Screening films with (11-20) faces for a wanted density of states near the Fermi level

Target: a density of states near the Fermi level of 0.56 states/eV per atom, within 0.02 states/eV per atom, for one of 11 films with (11-20) faces. Calculations are done one at a time with r2SCAN+rVV10 in the unnamed plane-wave code.

Listed here: mean nearest-neighbour distance for every candidate, taken from earlier calculations.

```
candidate           crystal structure    film  mean nearest-neighbour distance (Å)
LiNiSO(11-20)                    P3m1   4.5 Å                                1.967
Ta2BP(11-20)                     R-3m  10.0 Å                                2.284
Zr2TaSiC4(11-20)                 P3m1   8.5 Å                                2.004
CoPtSi4(11-20)                   R-3m   3.9 Å                                2.317
WSiC2(11-20)                     P3m1   6.2 Å                                1.876
Ti2CoNi2Si4(11-20)               P3m1   5.8 Å                                2.288
Al3Ni2(11-20)                   P-3m1   4.0 Å                                2.399
Al3NiPt(11-20)                   P3m1   8.3 Å                                2.446
LaI(11-20)                  NiAs type   4.0 Å                                3.345
ThAl2(11-20)                   P6/mmm  11.0 Å                                2.794
InCu2Sb(11-20)                  P-6m2   8.4 Å                                2.564
```

Earlier results for films with (11-20) faces show that those with a larger mean nearest-neighbour distance mostly have a higher density of states near the Fermi level. This guides the choice. The first calculation, for Al3NiPt(11-20), gives 0.31 states/eV per atom. The result is below target. Next comes ThAl2(11-20), whose mean nearest-neighbour distance is larger at 2.794 Å, and it gives 0.57 states/eV per atom. That matches. Search done after two runs.